Search among crystals of space group Pm-3m for a set density

Using UPET 0.3.1 with PET-OMat-S, candidates among 9 crystals of space group Pm-3m are calculated one by one until one has a density of 3.838 g/cm³, within 0.200 g/cm³. The mean atomic mass, already known, is listed for each candidate:

\begin{tabular}{lr}
\hline
candidate & mean atomic mass (u) \\
\hline
Mn3ZnN & 48.8 \\
ZnCd3O4 & 58.3 \\
RhRu3N & 84.0 \\
Sb & 121.8 \\
Sc3MnS4 & 39.8 \\
SrP6 & 39.1 \\
Ti3CoSi8 & 35.6 \\
Mn3CuC & 48.1 \\
Ba4Te3S & 120.5 \\
\hline
\end{tabular}

Earlier results for crystals of space group Pm-3m show that those with a higher mean atomic mass mostly have a higher density. This guides the choice. Run 1 is SrP6. Result: 2.280 g/cm³. The result is below target. Next comes ZnCd3O4, whose mean atomic mass is higher at 58.3 u, and it gives 7.475 g/cm³. On a linear estimate, the required mean atomic mass is about 44.9 u. The nearest remaining crystal, Mn3CuC with 48.1 u, gives 6.995 g/cm³. Since the value is too high, a crystal with a lower mean atomic mass is chosen next. This is Sc3MnS4, with 39.8 u, and it gives 3.748 g/cm³. Match found. The search ends with this crystal.